## Which of the films with (11-20) faces has the electron affinity we are after

Which of the 9 films with (11-20) faces has an electron affinity of 4.316 eV, give or take 0.100 eV? I checked one candidate at a time with PBEsol calculations in SIESTA 5.4.2. All structures had been relaxed beforehand with LDA.

Here is the band gap for each candidate, taken from earlier calculations:

```
candidate	crystal structure	film	band gap (eV)
GaInSbAs(11-20)	P3m1	4.3 Å	1.46
KScO2(11-20)	R-3m	4.8 Å	2.67
Y2Ga5In3N10(11-20)	–	8 Å, Y at the surface	1.38
NaNbO3(11-20)	R3c	5.4 Å	3.32
LiNbO3(11-20)	R3c	10.1 Å	3.05
GaInN2(11-20)	–	8 Å, In at the surface	0.87
In4As3N(11-20)	R3m	8.1 Å	0.72
BaCa2Sb2(11-20)	P-3m1	5.1 Å	1.74
SiGe2C(11-20)	R3m	3.5 Å	0.72
```

For films with (11-20) faces, previous results suggest that the band gap and the electron affinity mostly move in opposite directions. Candidates with a larger band gap should therefore have a smaller electron affinity, and I chose on that basis.

1. Starting with LiNbO3(11-20), I got an electron affinity of 3.836 eV.
2. To bring the value up, I chose KScO2(11-20), with a smaller band gap of 2.67 eV, and it gave 0.699 eV.
3. The result for KScO2(11-20) moved away from the target, against the rule of thumb, so the band gap is clearly not all that counts. To bring the value up, I chose In4As3N(11-20), with a smaller band gap of 0.72 eV, and it gave 4.258 eV.

That puts it within the tolerance, so I stopped the search with this crystal.